Among 13 films with (001) faces that contain chlorine, one with an ionisation energy of 5.06 eV is sought. The tolerance is 0.09 eV. Calculations use PBEsol in GPAW 26.7.0 and cover one candidate per run.

Known values of the band gap from earlier calculations are listed for all candidates.

```
candidate        crystal structure                     film  band gap (eV)
KAuCl2(001)                      –  12 Å, Au at the surface          0.696
Ba2Ca3Cl10(001)                  –  10 Å, Ba at the surface          4.194
RbCl(001)                rock salt                   16.3 Å          4.809
CsTlCl2(001)                     –  14 Å, Tl at the surface          3.382
KCl(001)                 rock salt                    9.4 Å          5.020
Ba2ICl3(001)                     –    9 Å, I at the surface          4.241
NaCl(001)                rock salt                    8.4 Å          5.050
Sr4H7Cl(001)                     –  14 Å, Cl at the surface          3.094
Ca3Mg2Cl10(001)                  –  10 Å, Mg at the surface          4.947
Na2AgCl3(001)                    –   8 Å, Na at the surface          1.902
Ba2BrCl3(001)                    –   9 Å, Br at the surface          5.057
CaCl2(001)                       –  10 Å, Ca at the surface          5.057
BaCl2(001)                    Pnma                    4.7 Å          5.674
```

For films with (001) faces that contain chlorine, earlier results link the band gap to the ionisation energy. A larger band gap mostly means a higher ionisation energy. Candidates are chosen accordingly.

1. The first calculation is for Na2AgCl3(001). The result is 4.62 eV.
2. Too low. The next pick is CsTlCl2(001), whose band gap is larger, at 3.382 eV. It gives 6.17 eV.
3. The value lies above the target. So the next candidate should have a smaller band gap. Sr4H7Cl(001) is chosen, at 3.094 eV. Its result is 5.57 eV.

Outcome: no crystal found. Range expected for the band gap: 1.902 eV to 3.094 eV. This range follows from the results so far and the search rule. No untried candidate lies within it. Closest result: 4.62 eV, obtained for Na2AgCl3(001). Runs made in total: three runs.